### Finding the share of Pd replaced by In that gives NiPd (R-3m) the wanted density of states near the Fermi level

To find out at which share of Pd replaced by In the density of states near the Fermi level of NiPd (R-3m) equals 1.542 states/eV per atom within 0.010 states/eV per atom, a series of LDA runs was made in SIESTA. These calculations start from structures that were relaxed with PBEsol beforehand. Keep in mind that results exist only at 0, 6.25, 12.5 and 25 %.

A first calculation at 6.25 % comes out at 1.465 states/eV per atom.

This is too low. A single run can't tell us which way to move, so the next run is at 0 %, giving 1.538 states/eV per atom. This lands within the tolerance around the target of 1.542 states/eV per atom, so no further runs are needed.